### What thickness of a film with (110) faces gives ScS (rock salt) the wanted mean nearest-neighbour distance

For ScS (rock salt) I look for the thickness of a film with (110) faces that brings the mean nearest-neighbour distance to 2.54 Å, give or take 0.01 Å, using PBEsol in VASP. I can only run the calculations at 3.6, 7.3, 10.9 and 14.6 Å.

At 3.6 Å the first run gives 2.44 Å.

With the first run at an end of the range and its value too low, only settings on one side remain. I tried 7.3 Å and got 2.51 Å.

Still short of the target in the same direction, so next is 10.9 Å. Result: 2.52 Å.

Right direction, too small a step. Next run at 14.6 Å: 2.54 Å.

Close enough to 2.54 Å. I stop the search after four runs.